Goal: one of 12 films with (001) faces with an electron affinity of 1.835 eV, within 0.200 eV. Candidates are calculated singly with PBEsol in GPAW. The crystal structures used here had been relaxed beforehand with r2SCAN.

I list below the known band gap of the candidates, as obtained in earlier calculations.

| candidate | crystal structure | film | band gap (eV) |
|---|---|---|---|
| AlN(001) | rock salt | 14.2 Å | 3.726 |
| MgO(001) | – | 8 Å, Mg at the surface | 3.803 |
| CaSO4(001) | Cmcm | 10.5 Å | 5.516 |
| NaI(001) | rock salt | 12.8 Å | 3.676 |
| BaGeO3(001) | P2_12_12_1 | 12.8 Å | 3.409 |
| TaNO(001) | C2/m | 19.2 Å | 1.625 |
| PbO2(001) | rutile | 3.4 Å | 1.259 |
| AgReO4(001) | I4_1/a | 8.7 Å | 1.831 |
| SiO2(001) | P4_12_12 | 7.1 Å | 3.990 |
| MgSiO3(001) | C2/c | 7.4 Å | 3.045 |
| NaBiF6(001) | Fm-3m | 8.6 Å | 2.980 |
| AlSiP3(001) | Pnma | 9.1 Å | 0.243 |

In earlier results for films with (001) faces, the electron affinity mostly went down when the band gap went up. This guides the search. I start with AlN(001), which gives 1.153 eV. Too low, so I move to a smaller band gap and pick MgSiO3(001) (3.045 eV). The result is 2.803 eV. The straight line through the last two results crosses the target at a band gap near 3.445 eV. The nearest candidate still open is BaGeO3(001), with 3.409 eV, and its result is 1.735 eV. This is the crystal I was looking for, so the search ends here.